For KBiTe2 (R-3m) I wanted the biaxial strain in the (0001) plane at which the electronic permittivity reaches 10.189, within 0.004. I searched for it with r2SCAN calculations in the unnamed plane-wave code. The settings are limited to -0.8, 0, +0.8 and +1.6 %, so any run has to use one of them.

My first run was at 0 %. It gave 10.161. The result lies below the target, but one run says nothing about the direction, so I added a run at +1.6 %. That gave 10.231. The last two runs put the target at about +0.64 % on a straight line. At +0.8 %, the nearest available setting, I got 10.191. Since this lies within the tolerance, no further runs were needed. The search took three runs in total.